The biaxial strain in the (001) plane at which Si2CO6 (C2) reaches the wanted volume per atom

For Si2CO6 (C2), we want a volume per atom of 10.91 Å³ (within 0.01 Å³) and ask which biaxial strain in the (001) plane gives it. Calculations with PET-OMat-S in UPET were used to find out. The calculations could be done at 0, +0.5, +1 and +1.5 % only.

The run at 0 % comes out at 10.68 Å³.

Our current value is too low. From physics we expect that stretching a crystal usually gives it more volume. Following that, we chose +0.5 %, and it gave 10.76 Å³.

Drawing a straight line through the last two results puts the target near +1.44 %, so we ran the closest available setting, +1.5 %, and got 10.91 Å³.

That is within the tolerance, so the search stops here.